How the pressure was adjusted to set the minimum direct gap of HfO2 (P2_1/c)

For HfO2 (P2_1/c), we looked for the pressure at which the minimum direct gap was 4.57 eV, give or take 0.03 eV. We ran PBEsol in ABINIT at one setting after another. We restricted ourselves to 0, 3, 6 and 12 GPa, because no calculations could be carried out at any other setting.

As a starting point we chose 3 GPa. The result was 4.12 eV. The result was too low. With only one point we could not know which way to go, so a second run at 6 GPa followed. It gave 4.27 eV. From the last two points, a straight line gave about 12.0 GPa for the target. The nearest available setting was 12 GPa. It gave 4.57 eV. That was close enough, and the search ended here.